Let's find which share of Ti replaced by V brings the mean nearest-neighbour distance of TiS2 (rutile) to 2.312 Å, within 0.004 Å. The calculations use PBEsol in the unnamed code. The set of possible runs is limited to 0, 25, 50, 75 and 100 %.

Our first setting is 100 %, and it gives 2.274 Å.

So the opening run was at the edge of the range, and it gave too low a value. There is no room to go further out, which means every remaining candidate is on one side. We take 50 % next and get 2.286 Å.

We moved in the right direction but fell short, so the next run is further on, at 25 %, giving 2.314 Å.

At 25 %, with 2.314 Å, we're within the tolerance, and we can stop after three runs.

If we interpolate between the runs, exactly 2.312 Å would come at about 26.8 %.